**Identifying a crystal with a specified band gap among crystals of space group R32 that contain oxygen**

The band gap of 9 crystals of space group R32 that contain oxygen is calculated one candidate after another with TPSS in VASP, until one is within 0.10 eV of 2.22 eV. The geometries were taken from earlier relaxations with PBEsol.

Known values of mean atomic mass for each candidate are given in the table.

| candidate | mean atomic mass (u) |
|---|---|
| ScAlO3 | 23.99 |
| ScGaO3 | 32.54 |
| ScBiO3 | 60.39 |
| HfZnO3 | 58.37 |
| ScInO3 | 41.55 |
| KLiTa2O6 | 50.39 |
| YScO3 | 36.37 |
| LaYAl2O6 | 37.78 |
| KLiBi2O6 | 56.00 |

For crystals of space group R32 that contain oxygen, earlier results indicate that the band gap is mostly smaller when the mean atomic mass is higher. This rule guided the next choice.

The search begins with ScAlO3, which gives 4.63 eV. The value is above the target, and ScInO3, with a higher mean atomic mass of 41.55 u, is tried next. It gives 3.03 eV. From the last two results, a linear estimate gives roughly 50.44 u for the mean atomic mass. The candidate left that comes nearest is KLiTa2O6 (50.39 u). It gives 2.65 eV. A straight line through the last two results puts the target at a mean atomic mass of about 60.39 u. Of the candidates left, ScBiO3 comes nearest, with 60.39 u, and it gives 2.21 eV. The result matches the target of 2.22 eV, so this is the crystal sought. The search took four runs.